### Matching a target volume per atom within crystals of space group P2/m

This search covered 11 crystals of space group P2/m and sought a volume per atom of 15.85 Å³, within 0.40 Å³. Each candidate was calculated individually with r2SCAN using VASP. Each candidate is listed below together with its known mean atomic mass.

| candidate | mean atomic mass (u) |
|---|---|
| Ru3WO8 | 51.3 |
| InBi | 161.9 |
| ZrHfO | 95.2 |
| Y6ScBN8 | 43.8 |
| Al7Co5Pt2 | 62.4 |
| ScAg2SbS4 | 63.8 |
| CuAu3Sb4 | 142.7 |
| Hf3SnO8 | 65.2 |
| FeNiPdPt | 104.0 |
| Sc4S3O3 | 32.4 |
| Pd5PtSn8 | 119.8 |

The selection relied on a trend observed earlier for crystals of space group P2/m: where the mean atomic mass was higher, the volume per atom was mostly larger as well.

The search started with InBi and obtained 30.08 Å³. As the result was too high, Al7Co5Pt2 followed, with a lower mean atomic mass of 62.4 u. It gave 12.27 Å³. A straight line through the last two results placed the target at a mean atomic mass of about 82.4 u. Of the remaining candidates, ZrHfO came closest, with 95.2 u, and gave 15.61 Å³. This crystal was therefore identified as the one sought, and the search ended after three runs.